**Finding the biaxial strain in the (001) plane that gives AlAs (zinc blende) the wanted density**

Here's a search for the biaxial strain in the (001) plane at which AlAs (zinc blende) has a density of 3.67 g/cm³ (tolerance 0.01 g/cm³). All runs are PBEsol, done in VASP. We can only run at -1.5, -0.75, 0, +0.75 and +1.5 %, which means the closest match among those is the best we can report.

Starting at 0 %, the result is 3.69 g/cm³. As the value is too high and stretching a crystal usually lowers its density, the search shifts to +0.75 %. That run gave 3.66 g/cm³. The search ends at +0.75 %, with 3.66 g/cm³ against 3.67 g/cm³, after two runs in total.